## Finding the biaxial strain in the (111) plane at which ThB12 (Fm-3m) has the density we want

Take ThB12 (Fm-3m). We change its biaxial strain in the (111) plane until the density is 5.46 g/cm³, within 0.02 g/cm³. The calculations are LDA, done in the unnamed code. The catch is that runs exist for -1.2, 0, +1.2 and +2.4 % and for nothing in between.

First try: 0 %. That gives 5.68 g/cm³.

Right now we are too high. From physics, stretching a crystal usually lowers its density. So the next run should use +2.4 %. That run gives 5.45 g/cm³.

This meets the target 5.46 g/cm³ within the tolerance. No more runs are needed.

For exactly 5.46 g/cm³, interpolation between the runs points to about +2.30 %.